# How the biaxial strain in the (0001) plane was adjusted to set the density of AlAg (WC type)

In this example we wanted to know at which biaxial strain in the (0001) plane the density of AlAg (WC type) reached 7.24 g/cm³, within 0.01 g/cm³. We answered this with LDA calculations in Quantum ESPRESSO. We restricted ourselves to -1.6, -0.8, 0, +0.8 and +1.6 %, because no calculations could be carried out at any other setting.

The first run, at -1.6 %, gave 7.26 g/cm³. At this point the value was too high. We knew that stretching a crystal usually lowers its density, so we chose -0.8 % as the next setting, on the side that this pointed to. It gave 7.20 g/cm³. The search finished with no match. Between the neighbouring settings -1.6 % and -0.8 % the result passed through the target of 7.24 g/cm³, but neither run came within the tolerance. The closer of the two was -1.6 %, which gave 7.26 g/cm³. A straight line through both results reached the target at about -1.33 %.